Which of 14 crystals of two elements has an electronic permittivity of 3.626, within 0.200? This is answered by calculating the electronic permittivity of one candidate at a time, with PBEsol in VASP 6.6.1.

Listed below is the band gap for each candidate, known from calculations carried out earlier.

| candidate | structure | band gap (eV) |
|---|---|---|
| CO2 | Fd-3m | 3.9 |
| K2S | P6_3/mmc | 2.2 |
| GeO2 | P6_3/mmc | 2.9 |
| AgCl | CsCl type | 0.4 |
| Al2O3 | Cmc2_1 | 4.2 |
| SiO2 | P6_222 | 5.5 |
| NaBr | rock salt | 4.1 |
| YF3 | R-3c | 7.3 |
| Y2O3 | P-3m1 | 4.1 |
| SiO2 | C2 | 5.7 |
| ThO2 | Pnma | 3.4 |
| MgS | NiAs type | 3.3 |
| GeC5 | P3m1 | 0.8 |
| Al4C3 | R-3m | 1.2 |

Among crystals of two elements, earlier results suggest that the electronic permittivity mostly falls as the band gap rises. The search uses this to choose the next candidate.

The search starts with GeO2, whose electronic permittivity turns out to be 2.380. The last result is too low, so a crystal with a smaller band gap is next: K2S, whose band gap is 2.2 eV. It gives 3.734. The search stops here, since this crystal is the one that was looked for.